At which pressure does the isotopically pure lattice thermal conductivity at 300 K of AlInAs2 (P-4m2) reach 23.7 W/(m K), within 0.1 W/(m K)? We answer this with PET-MAD-S 1.6+D3(BJ) calculations in UPET 0.3.1. Our choice is restricted to 0, 0.5, 1 and 2 GPa, because these are the only settings at which a run can be done.

The starting run at 0.5 GPa comes out at 24.7 W/(m K). We are above the target and need a second point to find the direction. At 1 GPa the result is 24.5 W/(m K). The direction was right, the step too short. At 2 GPa, further on, the result is 23.7 W/(m K). That is within the tolerance, and the search ends here.